The task is to find the pressure at which InAgPBr (P2/m) has a volume per atom of 21.5 Å³, to within 0.1 Å³. Each run uses r2SCAN in the unnamed code. Runs can only be done at 0, 1.5, 3 and 6 GPa. Nothing in between is available.

Starting at 0 GPa, the calculation returns 22.7 Å³.

We know that pressure lowers the volume per atom. With the value so far too high, the next setting to try is 3 GPa. It gives 21.6 Å³.

That is close enough to the target of 21.5 Å³, so the search stops here after two runs.